# Setting the longitudinal speed of sound of InP (zinc blende) by means of share of In replaced by Ga

The target is a longitudinal speed of sound of 5.32 km/s for InP (zinc blende), with a tolerance of 0.05 km/s. The setting varied is the share of In replaced by Ga. Each run uses MACE-MPA-0 in MACE. Calculations are available only at 0, 25, 50, 75 and 100 %.

At 75 %, the first run gives 5.63 km/s. This is above the target. A second point is needed to see the trend. At 50 % the value is 5.34 km/s. This value is close enough to the target. The search is complete.